We seek, among 10 crystals of space group Pmm2 that contain phosphorus, a crystal whose minimum direct gap equals 1.5 eV to within 0.1 eV. Each candidate is computed in turn with PBE in GPAW.

For each candidate, the volume per atom from earlier calculations is shown below.

```
candidate,volume per atom (Å³)
CdHgPCl,29.4
Al3InAs2P2,23.5
Al4As3P,22.9
AlGaSbP,25.3
AlIn3P4,24.8
B4P3N,10.2
Ca3SbP,35.0
Al3AsP2,21.8
Ga4As3P,23.3
Al2In2Sb3P,30.2
```

Earlier results for crystals of space group Pmm2 that contain phosphorus indicate that those with a larger volume per atom mostly have a smaller minimum direct gap, which is used to guide the search.

The calculation for Al3InAs2P2 comes first and returns 1.3 eV.

A smaller volume per atom is needed, and Al3AsP2 (21.8 Å³) is calculated next, returning 1.5 eV.

With this, the crystal sought is found after two runs.